At which biaxial strain in the (0001) plane does the minimum direct gap of Zn3SeS2 (P3m1) reach 1.358 eV, within 0.005 eV? This question is answered by calculations with PBEsol in GPAW 26.7.0. Each run must use one of the following settings: 0, +1.5, +3 and +4.5 %.

A first calculation is made at 0 %. The result is 1.398 eV.

An initial value above the target, obtained at the limit of the range, left settings on only one side to try. Next was +3 %: 1.357 eV. The result falls within the tolerance, and the search stops after two runs.